The task is to find the pressure that gives HfTiSe4 (P-4m2) a mean nearest-neighbour distance of 2.567 Å, to within 0.002 Å. The mean nearest-neighbour distance is calculated with PBEsol in GPAW. Runs are possible at 0, 2, 4 and 6 GPa and at no other setting.

A first calculation at 0 GPa gives 2.603 Å.

The current value is too high. Since pressure usually brings the atoms closer together, the setting should move accordingly. The next run uses 4 GPa. Its value is 2.579 Å.

A linear estimate from the last two runs puts the target near 6.0 GPa. We run at 6 GPa, the closest available setting, and obtain 2.568 Å.

This meets the target of 2.567 Å within the tolerance. The search stops after three runs.